### Finding the biaxial strain in the (001) plane that gives TiAl8Co4NiPt2 (Imm2) a target volume per atom

Problem: find the biaxial strain in the (001) plane for which the volume per atom of TiAl8Co4NiPt2 (Imm2) is 13.30 Å³, within 0.02 Å³. Method: calculations with PET-MAD-S 1.6, carried out in UPET. Only the settings 0, +1, +2 and +3 % are available for the runs, so the answer has to be one of these.

At 0 %, the first calculation gives 12.87 Å³. It is known that stretching a crystal usually gives it more volume. Since the value so far is too low, this points the search toward +1 %, and that setting gives 13.02 Å³.

From a straight line through the two latest points, the target should be near +2.9 %. At +3 %, the nearest possible setting, we get 13.29 Å³. This meets the target of 13.30 Å³ within the tolerance, and the search ends.